Target: a volume per atom of 12.49 Å³ for CdO (rock salt), within 0.20 Å³. The setting varied is share of Cd replaced by Mg, and each run uses PBE in VASP. Only the following settings can be calculated: 0, 25, 50, 75 and 100 %.

First run: 12.92 Å³ at 25 %. This lies above the target, and one point gives no direction. A second run at 0 % returns 13.68 Å³.

A linear estimate from the last two runs puts the target near 39 %. The closest setting available, 50 %, gives 12.02 Å³. The target of 12.49 Å³ sits between the results for 25 % and 50 %, two neighbouring settings, and neither is close enough. 25 % gives the nearer value, 12.92 Å³. A linear fit between the two suggests about 37 %.

For reference, the runs are tabulated here in the sequence in which they were made.

| share replaced (%) | volume per atom (Å³) |
|---|---|
| 25 | 12.92 |
| 0 | 13.68 |
| 50 | 12.02 |